# Candidates among crystals of four elements with a prescribed mean nearest-neighbour distance

A crystal with a mean nearest-neighbour distance of 2.36 Å, to within 0.02 Å, is to be found among 11 crystals of four elements. Each candidate is calculated in turn with PET-OMat-S in UPET.

Below, the mean atomic mass, already known for every candidate, is listed.

| candidate | structure | mean atomic mass (u) |
|---|---|---|
| Sc2TiInO6 | R3 | 35 |
| TaNiIr2Si4 | Pm | 92 |
| TiVCN | R3m | 31 |
| KLiZnS2 | I-4m2 | 35 |
| SrHfBi2Sb4 | P4/mmm | 146 |
| ScGaBi2O6 | R3 | 63 |
| Ga3SbAsP | Pm | 73 |
| Sr2ZrTiO6 | P4/mmm | 41 |
| ZrTiSi2Ge2 | C2 | 57 |
| BaTi2PbO6 | Fm-3m | 54 |
| CaZrIr6Si4 | P6/mmm | 116 |

Earlier results for crystals of four elements show that those with a higher mean atomic mass mostly have a larger mean nearest-neighbour distance. This was used to guide the choice of candidates. The calculation for the first candidate, ScGaBi2O6, yields 2.08 Å. Since the value is too low, a candidate with a higher mean atomic mass is chosen. TaNiIr2Si4 (92 u) gives 2.37 Å. The target of 2.36 Å is matched within the tolerance by this crystal, and the search was closed after two runs.